Using FLEUR with PBE, we calculate the maximum atomic spin moment of 11 crystals of space group P4/mmm that contain copper one by one until one comes to 2.70 μB, within 0.10 μB.

Earlier calculations already provide the density of states near the Fermi level for every candidate, listed here.

```
candidate,DOS within 0.2 eV of the Fermi level (states/eV per atom)
MnCuHg2,0.60
MnZn2Cu,0.50
Co7Cu,1.11
FeCu3,0.62
Ti2AlCu,1.04
Fe2NiCu,0.74
AlNi6Cu,1.07
MnCu3,0.52
MnCd2Cu,0.63
MgTiCu2,0.66
MnCuAg2,0.44
```

Candidates are chosen using a trend seen in earlier results for crystals of space group P4/mmm that contain copper. Those with a higher density of states near the Fermi level mostly show a smaller maximum atomic spin moment.

1. First, MnCu3: the result is 3.45 μB.
2. Since the value is above the target, we turn to MgTiCu2, with a higher density of states near the Fermi level of 0.66 states/eV per atom. It returns 0.30 μB.
3. A linear estimate from the last two results gives a density of states near the Fermi level of about 0.55 states/eV per atom. The closest remaining candidate is MnCuHg2, at 0.60 states/eV per atom, which yields 3.81 μB.
4. A straight line through the last two results puts the target at a density of states near the Fermi level of about 0.62 states/eV per atom. Of the remaining candidates, FeCu3 comes nearest (0.62 states/eV per atom), and it gives 2.64 μB.

This crystal falls within the tolerance and is therefore the match. The search took four runs.